We look for the biaxial strain in the (0001) plane at which InAlN2 (P3m1) has an in-plane stress of 4.72 GPa, within 0.50 GPa. The runs use r2SCAN+rVV10 in VASP. The available settings are -1.5, -0.75, +0.75 and +1.5 %. No other settings can be run.

A first calculation at -1.5 % returns -5.45 GPa. Because more stretching needs more tensile stress, a result that is too low calls for a move toward -0.75 %. That run gives -2.72 GPa. A straight line through the last two points gives about +1.29 %. The nearest available setting is +1.5 %. It yields 4.67 GPa. This lies within the tolerance of the target. The search took three runs.